# PbTiO3 (I4/m): adjusting biaxial strain in the (001) plane to reach a prescribed density

At what biaxial strain in the (001) plane does PbTiO3 (I4/m) attain a density of 6.79 g/cm³, to within 0.02 g/cm³? Calculations with PBEsol in VASP are used to answer this. Within this study, a crystal can be evaluated at 0, +1, +2 and +3 % only.

At +2 %, the initial calculation yields 6.75 g/cm³. So far the value is too low. It is known that stretching a crystal usually lowers its density. The search therefore moves to 0 %, and the result is 6.95 g/cm³. The target lies between the results at 0 % and +2 %, so the next run is made at +1 %, between the two. It gives 6.85 g/cm³. The adjacent settings +1 % and +2 % enclose the target of 6.79 g/cm³ between their results, and no further setting lies between them. Neither result is within the tolerance. The closest result is that of +2 %, 6.75 g/cm³, and a straight line between the two reaches the target near +1.6 %.